**Searching among crystals of space group Pm-3m for a crystal with a set heat capacity at 300 K**

I search 15 crystals of space group Pm-3m for a heat capacity at 300 K of 25.19 J/(K·mol of atoms), within 0.20 J/(K·mol of atoms), calculating each candidate in turn with PET-OMAD-S in UPET.

The volume per atom of each candidate is known from earlier calculations and is listed below.

```
candidate  volume per atom (Å³)
YPb3S4                   24.388
Ti3TaC4                  10.162
ZrHf3N4                  11.466
Co3NiSi8                 12.557
Na4HF3                   12.752
YRh3B                    14.252
YSc3Sb4                  25.631
CdPb3F8                  15.979
LaY3Se4                  24.092
CaPb3Se4                 27.801
SrCa3S4                  23.502
Hf3NbC4                  11.885
KNa3I4                   35.867
KNa3F4                   14.534
La3YSe4                  26.265
```

I choose the next candidate using a trend seen earlier for crystals of space group Pm-3m: where the volume per atom is larger, the heat capacity at 300 K is mostly higher as well. The first candidate is LaY3Se4, with a heat capacity at 300 K of 24.68 J/(K·mol of atoms). Too low, so I move to a larger volume per atom and pick YSc3Sb4 (25.631 Å³). The result is 24.18 J/(K·mol of atoms). The result for YSc3Sb4 moved away from the target, against the rule of thumb, so the volume per atom is not all that counts. I continue the search. To bring the value up, the next crystal needed a larger volume per atom. I took CaPb3Se4, with 27.801 Å³, and the result was 25.22 J/(K·mol of atoms). This crystal meets the target, and I end the search.